For 15 crystals of four elements, PBEsol calculations in VASP determine the formation energy one crystal at a time until one matches −1.1099 eV/atom within 0.0500 eV/atom.

Earlier calculations supply these values of the mean nearest-neighbour distance for the candidates:

```
candidate            mean nearest-neighbour distance (Å)
CdSnSeS (P3m1)                                    2.8072
LuCuNCl (P3m1)                                    2.0939
AgHgTeI (Pmma)                                    2.7401
AlAu2BiO4 (P-3m1)                                 2.0519
ZrCo6Pt4Si2 (P-6m2)                               2.4911
AlGa4In3As8 (Pm)                                  2.4858
SrCdAs2O7 (P-1)                                   1.8277
Ta3NbRu4Sb4 (P-43m)                               2.6502
BaTi2SnS6 (P4/mmm)                                2.5426
BePb3SeS3 (R3m)                                   2.5258
ScV2IN2 (P-6m2)                                   2.1350
Ga3In2As4P (I-4m2)                                2.4869
Ti2Mo2CN3 (R3m)                                   2.1034
BeCd2SeS2 (Imm2)                                  2.2630
Sc6GaInN8 (C2)                                    2.2005
```

In earlier results, crystals of four elements whose mean nearest-neighbour distance is larger mostly show a formation energy that is higher. The choice of candidates relies on this.

1. The first candidate is BePb3SeS3, with a formation energy of −0.3920 eV/atom.
2. Too high, so we choose Ti2Mo2CN3, whose mean nearest-neighbour distance is smaller at 2.1034 Å. Its result is −1.0098 eV/atom.
3. A straight line through the last two results puts the target at a mean nearest-neighbour distance of about 2.0350 Å. Among the remaining candidates, AlAu2BiO4 comes nearest (2.0519 Å), and it gives −1.1423 eV/atom.

This crystal reaches the target of −1.1099 eV/atom within the tolerance, and the search stops.